## Picking one of the crystals of 5 elements by its formation energy

In this example we search among 11 crystals of 5 elements. The goal is a formation energy of -1.253 eV/atom, within 0.090 eV/atom. We run PBEsol calculations in the unnamed plane-wave code, one candidate after another. Each candidate has a known mean atomic mass. The following table lists them.

| candidate | mean atomic mass (u) |
|---|---|
| KEuHfCrO6 (F-43m) | 51.75 |
| Al3Ga4InSb6As2 (Pm) | 84.69 |
| Sr2MnAlO5F (Pmmm) | 35.62 |
| Cs2LiGaH4F2 (C2/m) | 38.45 |
| ZrSiGeSnO8 (Imm2) | 36.55 |
| Fe2TeSO8F2 (C2) | 31.24 |
| Sr2Fe2Se2OF2 (I4/mmm) | 55.43 |
| BaNb2Al2Pb3O12 (I4mm) | 59.53 |
| Hf2Ti2NbC3N2 (Imm2) | 60.97 |
| Al2GaIn3As3P3 (Cm) | 65.49 |
| Hf2CoNi2PtSi4 (Cm) | 84.07 |

The mean atomic mass is a good guide here. For crystals of 5 elements, earlier results show that a higher mean atomic mass mostly means a higher formation energy. We choose candidates with this in mind.

First we calculate Al3Ga4InSb6As2. The result is -0.148 eV/atom. This result is too high. So we pick a crystal with a lower mean atomic mass. We choose Hf2Ti2NbC3N2, whose mean atomic mass is 60.97 u. It gives -1.264 eV/atom. Here we have found the crystal we were looking for. No more candidates need checking.